Effect of thickness of a film with (11-20) faces on the minimum direct gap of Zn4TeS3 (P3m1)

The thickness of a film with (11-20) faces is varied until the calculated minimum direct gap of Zn4TeS3 (P3m1) comes within 0.07 eV of 1.84 eV. All runs use RPBE in GPAW 26.7.0. Structural relaxation preceded these calculations and was performed with PBEsol. The setting can take only the values 3.9, 5.9, 7.8 and 9.8 Å, and no others are available for calculation.

The initial run is made at 7.8 Å and gives 2.21 eV. With the value too high and the trend unknown, the next run is placed at 9.8 Å, giving 1.88 eV. This satisfies the tolerance. In total the search comprised two runs.